Here the search runs over 10 crystals that contain phosphorus, seeking a minimum direct gap of 2.39 eV within 0.06 eV. We compute one candidate at a time, with HSE06 in PySCF 2.15.1. We take the structures as relaxed with PBEsol, a separate method from the one behind the tabulated values. The candidates and their known mean atomic masses are as follows.

```
candidate  structure  mean atomic mass (u)
Ga4SbAs2P       Pmm2                 72.68
Al2InAsP2      I-4m2                 50.94
Al2GaBP4        Pmm2                 32.30
Al2GaInP4       P3m1                 45.30
Al2InP3        I-4m2                 43.62
B3AsP2          Pmm2                 28.22
AlInAsP         Pmm2                 61.92
Al4Sb2AsP       P3m1                 57.17
CdSnP2         I-42d                 73.27
Cd2PI           P3m1                 95.67
```

The choice is guided by what earlier results show for crystals that contain phosphorus, namely that a higher mean atomic mass mostly comes with a smaller minimum direct gap. The search begins with AlInAsP, which gives 1.81 eV. That is too low, so next we take a crystal with a lower mean atomic mass: Al2InP3, whose mean atomic mass is 43.62 u. It gives 2.54 eV. From a straight line through the last two results, the target should lie at a mean atomic mass of about 47.38 u. Among the remaining crystals, Al2GaInP4 is closest with 45.30 u. Its result is 1.94 eV. The search ends without a match. On the results so far and the rule guiding the search, the crystal sought should have a mean atomic mass between 43.62 u and 45.30 u, yet none of the untried candidates falls in that range. The closest result was that of Al2InP3, at 2.54 eV.